Calculations with r2SCAN in VASP 6.6.1 serve to establish the biaxial strain in the (111) plane at which SiC (zinc blende) attains a density of 3.176 g/cm³, within 0.006 g/cm³. The available runs are restricted to the settings -0.5, 0, +0.5 and +1 %.

At 0 %, the first run yields 3.224 g/cm³.

The last value was too high. Because stretching a crystal usually lowers its density, the search continued at +1 %, where the value is 3.166 g/cm³.

The target is bracketed by the runs at 0 % and +1 %. The next run, at +0.5 %, gives 3.195 g/cm³.

Neither +0.5 % nor +1 %, which are neighbours among the available settings, gives a result within the tolerance, although the target of 3.176 g/cm³ lies between them. The nearest is +1 % with 3.166 g/cm³. Interpolating linearly, the target would be reached at about +0.83 %.